The aim was to find, among 12 crystals that contain indium, a crystal with a maximum atomic spin moment of 3.1 μB within 0.1 μB. Calculations used PBE in GPAW, one candidate after another. Earlier calculations give the volume per atom of every candidate. These values are listed below.

```
candidate   structure  volume per atom (Å³)
Mn6AlIn          Pm-3                  12.5
InTlCo2Cu2      P-6m2                  15.1
Mn2InAgTe4      I-42m                  32.4
MnInCu2       Heusler                  14.9
Mn6GaInC2      P4/mmm                  11.7
ScInFeS4         Imma                  21.2
InNi6Sn        P4/mmm                  13.0
TiInAs2          P3m1                  27.0
Mg2MnIn       Heusler                  19.9
Co3InN          Pm-3m                  11.4
V6AlIn           Pm-3                  14.7
NaMn2InTe4      I-42m                  34.4
```

For crystals that contain indium, earlier results show that the maximum atomic spin moment is mostly larger where the volume per atom is larger. The search made use of this.

The first candidate is Mn2InAgTe4. Its maximum atomic spin moment is 4.0 μB. The value is too high. The next candidate, ScInFeS4, has a smaller volume per atom of 21.2 Å³ and gives 3.2 μB. This is the crystal that was sought.